This section determines, by calculation with PBEsol in VASP, the biaxial strain in the (001) plane that gives CsCuO2 (Cmcm) a mean nearest-neighbour distance of 2.101 Å to within 0.001 Å. At settings other than -1.5, -0.75, 0, +0.75 and +1.5 %, no runs could be done.

The first run, at 0 %, gives 2.097 Å.

It is known that stretching a crystal usually moves its atoms apart. With the current value too low, the search therefore moves to +0.75 %, where the result is 2.102 Å. Since this value satisfies the tolerance, the search terminates after two runs.